Tuning the maximum zone-centre phonon frequency without LO shift of ZnPt (P4/mmm): a search over pressure

The aim is to find the pressure at which the maximum zone-centre phonon frequency without LO shift of ZnPt (P4/mmm) reaches 229 cm⁻¹, to within 1 cm⁻¹. This is determined from calculations with LDA in GPAW. Calculations are available only at 0, 2.5, 5 and 7.5 GPa.

The initial calculation, at 5 GPa, returns 223 cm⁻¹.

Too low, but with only one point the direction is unclear. A second run at 0 GPa gives 211 cm⁻¹.

On a linear estimate from the two latest runs, the target lies near 7.5 GPa. The nearest setting is 7.5 GPa, giving 229 cm⁻¹.

The result is within the tolerance, and no further runs are needed.